### Finding the right pressure for a chosen lattice parameter a in AlN (wurtzite)

The goal is a lattice parameter a of 3.1074 Å for AlN (wurtzite), give or take 0.0010 Å. The question is what pressure gets there. We use PBEsol calculations in Quantum ESPRESSO to find out. Runs were possible at a fixed set of settings only. These were 0, 1.5, 3, 4.5 and 6 GPa.

We start at 0 GPa. The result is 3.1149 Å.

The current value is too high. Here the physics helps, since pressure usually shortens the lattice parameters. The next setting is therefore 3 GPa. It gives 3.1009 Å.

Fitting a straight line to the last two runs gives about 1.6 GPa. So the next run is at 1.5 GPa. It gives 3.1077 Å.

The target is reached at 1.5 GPa, where the result is 3.1077 Å.

The following table gathers the runs described above, in the order they were done.

| pressure (GPa) | a (Å) |
|---|---|
| 0 | 3.1149 |
| 3 | 3.1009 |
| 1.5 | 3.1077 |